The task was to find which of 13 crystals that contain strontium has an entropy at 298 K of 34.1 J/(K·mol of atoms), within 0.9 J/(K·mol of atoms). The entropy at 298 K was calculated for one candidate at a time with PBEsol in Quantum ESPRESSO.

The candidates and their known mean atomic mass were as follows.

\begin{tabular}{lr}
\hline
candidate & mean atomic mass (u) \\
\hline
Sr2N (R-3m) & 63.08 \\
BaSrNbAlO6 (F-43m) & 44.08 \\
BaSr3S4 (Pm-3m) & 66.05 \\
SrCd2Ge2 (I4/mmm) & 91.54 \\
SrZn5 (P6/mmm) & 69.09 \\
SrCaBrN (P2/m) & 55.40 \\
SrAg2Ge2 (I4/mmm) & 89.72 \\
SrPb3S4 (Pm-3m) & 104.68 \\
BaSrLi2P2 (Imm2) & 50.13 \\
SrLa (P4/mmm) & 113.27 \\
SrCaS2 (P4/mmm) & 47.95 \\
SrI2 (fluorite) & 113.81 \\
SrS (rock salt) & 59.84 \\
\hline
\end{tabular}

The candidates were ordered using a trend found in earlier results for crystals that contain strontium: those with a higher mean atomic mass mostly had a higher entropy at 298 K.

1. The search started with SrAg2Ge2, which gave 41.6 J/(K·mol of atoms).
2. To bring the value down, a lower mean atomic mass was needed. SrZn5, at 69.09 u, was calculated and returned 39.6 J/(K·mol of atoms).
3. With the result too high, the search moved to a lower mean atomic mass: SrCaBrN (55.40 u), which gave 32.9 J/(K·mol of atoms).
4. A linear estimate from the last two results placed the target near a mean atomic mass of 57.85 u. The closest remaining candidate, SrS at 59.84 u, returned 33.9 J/(K·mol of atoms).

The requirement was met, and no further crystals were examined.